For Na2Li3F5 (I4/mmm), which biaxial strain in the (001) plane gives a density of 2.62 g/cm³, to within 0.01 g/cm³? Calculations with PBEsol, run in VASP, will tell us. Calculations are possible at -3, -1.5, 0, +1.5 and +3 %, but not at any setting in between.

Starting at 0 %, we obtain 2.68 g/cm³.

At this stage the value is too high. We know that stretching a crystal usually lowers its density, so we move to +3 % and obtain 2.56 g/cm³.

A straight line through the last two runs reaches the target at about +1.5 %. The nearest available setting is +1.5 %, which gives 2.62 g/cm³.

This is within the tolerance, so the search stops here.